Runs with r2SCAN in GPAW 26.7.0 are used to find the biaxial strain in the (001) plane that brings the band gap of RbFeF4 (P4/mmm) to 2.295 eV, within 0.006 eV. Calculations are available only at 0, +1, +2 and +3 %.

The first result, at 0 %, is 2.414 eV. At the first setting, which lies at one end of those available, the value is too high. It follows that the next candidate is +1 %. This run gives 2.374 eV. The last two runs, joined by a straight line, point to about +3.0 %. At +3 %, the nearest available setting, the value is 2.299 eV. That is close enough to 2.295 eV. The search needed three runs in all.

Below, each run appears in the order in which it was made.

| strain (%) | band gap (eV) |
|---|---|
| 0 | 2.414 |
| 1 | 2.374 |
| 3 | 2.299 |